Runs with PBE in CP2K are used to find the biaxial strain in the (001) plane at which Al3GaSb2P2 (P-4m2) has a volume per atom of 25.690 Å³, to within 0.040 Å³. Calculations are available only at the following settings: 0, +1, +2 and +3 %.

The first run, at 0 %, gives 25.189 Å³. The next run uses +2 % and gives 25.677 Å³. This choice follows from the value so far being too low, since stretching a crystal usually gives it more volume. This is within the tolerance, and the search ends after two runs.